### Screening of sheets that contain aluminium for a chosen band gap

The aim is a band gap of 2.944 eV (within 0.100 eV) among 14 sheets that contain aluminium. PBE calculations in VASP 6.6.1 treat one candidate at a time. Previously calculated values of the mean nearest-neighbour distance for all candidates are collected in the table that follows.

```
candidate,mean nearest-neighbour distance (Å)
AlInCdO4,1.97
Ga3AlN4,1.83
MnAlGaSe4,2.46
AlInCdTe4,2.75
MnAlGaTe4,2.68
Al6TeSe3S2,2.43
AlInCdSe4,2.53
AlAs,2.36
Al4Ga2Se3S3,2.37
MnAlGaS4,2.32
ZnAl2P2I2,2.42
TaAlSe2S2,2.47
Al3BN4,1.62
AlInCdS4,2.39
```

Guided by earlier results for sheets that contain aluminium, in which a larger mean nearest-neighbour distance mostly accompanies a smaller band gap, the search picks candidates accordingly.

1. The calculation for Ga3AlN4 comes first and returns 2.416 eV.
2. Next is Al3BN4, whose mean nearest-neighbour distance of 1.62 Å is smaller. Its result is 2.946 eV.

This crystal is the one sought, and the search ends after two runs.